## Matching a wanted band gap within crystals that contain selenium

Among 12 crystals that contain selenium, we search for one whose band gap is 2.067 eV within 0.090 eV. The candidates are calculated one by one with HSEsol, using VASP. Before these calculations, the structures were relaxed with a different method, r2SCAN. The mean atomic mass is known beforehand for all candidates and is given in the following table.

| candidate | mean atomic mass (u) |
|---|---|
| CdHgTeSe (P3m1) | 129.9 |
| AlAgSe2 (Amm2) | 73.2 |
| Zn5TeSeS3 (Imm2) | 63.0 |
| CuAgHgSnSe4 (I-4) | 100.8 |
| MgCd2Se3 (Cmc2_1) | 81.0 |
| ZnSe (zinc blende) | 72.2 |
| Mg3ZnTeSe3 (Imma) | 62.9 |
| Pb3Te2Se (C2/m) | 159.3 |
| Cd4PbSe2S3 (I4mm) | 91.1 |
| Mn2TeSe (P4/mmm) | 79.1 |
| ZnAlAsSe (R3m) | 61.6 |
| AgPSe (Pnma) | 72.6 |

In crystals that contain selenium, as earlier results show, the band gap mostly decreases as the mean atomic mass becomes higher. This served as our guide in the search.

First we calculate CuAgHgSnSe4 and obtain 0.173 eV.

Too low, so we move to a lower mean atomic mass. The candidate ZnAlAsSe has 61.6 u and gives 2.292 eV.

The next candidate is chosen with a straight line through the last two results, which meets the target at a mean atomic mass of about 65.8 u. This is closest to Zn5TeSeS3 (63.0 u), which gives 1.993 eV.

That matches the target of 2.067 eV, and the search stops after three runs.